PBE calculations in VASP, one candidate at a time, are used to find which of 11 crystals of space group Immm reaches a static permittivity of 30.94 within 1.00.

The band gap of each candidate is known from earlier calculations, as listed below.

```
candidate	band gap (eV)
Ca3MgF8	6.629
ZrSi2SnO8	2.194
Sc2InN3	1.139
K3BrCl2	4.622
Na2PtO2	1.397
TiGe3O8	1.589
Mg2ZnS3	1.398
Mg2ZnO3	2.668
TiSi3O8	1.732
TiSn3O8	1.681
Hf2SiGeO8	1.562
```

The choice is guided by earlier results for crystals of space group Immm: those with a larger band gap mostly have a lower static permittivity.

The first candidate, Mg2ZnS3, gives 41.38.

The result exceeds the target. Next is ZrSi2SnO8, with a larger band gap of 2.194 eV, which yields 19.35.

A straight line through the last two results puts the target at a band gap of about 1.775 eV. Of the remaining candidates, TiSi3O8 (1.732 eV) comes nearest and gives 31.27.

This crystal is the one sought, and the search ends.